Screening crystals that contain selenium for a target effective electron mass

Sought here is a crystal among 10 crystals that contain selenium with an effective electron mass of 0.179 mₑ, within 0.010 mₑ. Values come from PBEsol in CP2K 2026.2, one candidate at a time.

The minimum direct gap of each candidate is known from earlier calculations, as listed below.

| candidate | minimum direct gap (eV) |
|---|---|
| Cd5TeSe4 (I-4m2) | 0.31 |
| Lu4ZrSe4O4 (C2/m) | 0.63 |
| In2SeS (Pmn2_1) | 1.17 |
| SiGeSe2S2 (C2) | 1.46 |
| CdPbSe2 (P3m1) | 1.52 |
| MgCd3Se2S2 (P3m1) | 0.82 |
| Al2Ag2SeS3 (C2) | 1.50 |
| KPH2SeO3 (Cm) | 3.81 |
| Sr3GeSe (P3m1) | 0.53 |
| ZnCdSi2Se6 (R3) | 0.50 |

Among crystals that contain selenium, earlier results show that a larger minimum direct gap mostly goes with a larger effective electron mass, and the choice follows this. With MgCd3Se2S2 as the starting point, the result is 0.107 mₑ. Below target, so the search moves to a larger minimum direct gap: In2SeS at 1.17 eV gives 0.184 mₑ. This crystal is the one sought, matching 0.179 mₑ. The search ends after two runs.